**Selection from crystals of three elements by formation energy**

Calculations with r2SCAN in the unnamed plane-wave code are performed on one candidate at a time to find which of 12 crystals of three elements has a formation energy of -2.58 eV/atom, within 0.10 eV/atom.

As a starting point, the mean nearest-neighbour distance of each candidate, as determined in earlier calculations, is shown below.

| candidate | mean nearest-neighbour distance (Å) |
|---|---|
| Zn7CuO8 (Amm2) | 1.96 |
| TaAlO4 (Cmc2_1) | 1.83 |
| Cd2PCl (R-3m) | 2.74 |
| WMoC (R3m) | 2.12 |
| NbGaO4 (P2/c) | 1.92 |
| Pd4SiGe (P-6m2) | 2.55 |
| Cd2SnO4 (Pbam) | 2.13 |
| VSnO4 (Pmn2_1) | 1.93 |
| Si3Ge4C (R3m) | 2.25 |
| La2Ni2Sn (P4/mbm) | 2.78 |
| ScIn3O6 (R3) | 2.10 |
| TiMoC2 (P4/mmm) | 2.16 |

In earlier results for crystals of three elements, crystals with a larger mean nearest-neighbour distance were mostly found to have a higher formation energy, and this was taken into account in choosing the next candidate.

The first candidate is Zn7CuO8, for which a formation energy of -1.47 eV/atom is obtained.

The result lies above the target. Accordingly, TaAlO4, whose mean nearest-neighbour distance of 1.83 Å is smaller, is calculated next and gives -2.95 eV/atom.

A straight line through the last two results places the target at a mean nearest-neighbour distance of about 1.86 Å. Of the remaining candidates, NbGaO4 comes nearest (1.92 Å) and gives -2.57 eV/atom.

The target of -2.58 eV/atom is reached within the tolerance, and the search was completed after three runs with this crystal.